Of 16 crystals that contain aluminium, the one whose transverse speed of sound equals 2.137 km/s to within 0.100 km/s is to be identified. Calculations are done singly, with MACE-MPA-0 using MACE. From previous calculations, the following values of the volume per atom are known for the candidates.

| candidate | structure | volume per atom (Å³) |
|---|---|---|
| AlCuO2 | P3m1 | 11.7 |
| Hf3Al5 | Pmmm | 17.9 |
| AlCoAg | P3m1 | 14.3 |
| Cr2AlB | P6_3/mmc | 11.5 |
| TiAlO3 | R3c | 9.6 |
| Al4Ni3Pt | R3 | 13.0 |
| AlGaAu | half-Heusler | 19.0 |
| AlGa2InSb4 | Pm | 31.3 |
| Al2CoRu | Heusler | 12.6 |
| TaAl3Ru2 | P4mm | 14.6 |
| Al2CoCuRu2 | Cmmm | 12.9 |
| VAlCo2 | Heusler | 11.9 |
| AlGaInN3 | P3m1 | 12.6 |
| AlIn2TlSb4 | P-4m2 | 34.9 |
| Gd2AlGaO6 | R3 | 12.2 |
| LiAlO2 | P4_12_12 | 10.9 |

Earlier results for crystals that contain aluminium show that those with a larger volume per atom mostly have a lower transverse speed of sound. This trend guides the choice of candidates here.

First, TiAlO3 was calculated, giving 4.375 km/s.

As the value is too high, the search moved to a larger volume per atom, choosing AlGa2InSb4 (31.3 Å³). The calculation gave 2.134 km/s.

The result matches the target of 2.137 km/s, so this is the crystal that was looked for. The search took two runs.